Using PBE in Quantum ESPRESSO, we look for the pressure at which SrSnPb2 (P4/mmm) has a lattice parameter c of 4.9714 Å, give or take 0.0040 Å. Calculations are only available at the following settings: 0, 0.5, 1 and 1.5 GPa.

At 1.5 GPa, the first run gives 4.9497 Å. The value so far is too low. Since pressure usually shortens the lattice parameters, the next setting to try is 0.5 GPa, which gave 4.9970 Å. Drawing a straight line through the last two results puts the target at about 1.04 GPa. We run at 1 GPa, the closest setting available, and get 4.9730 Å. That is within the tolerance, so the search stops here.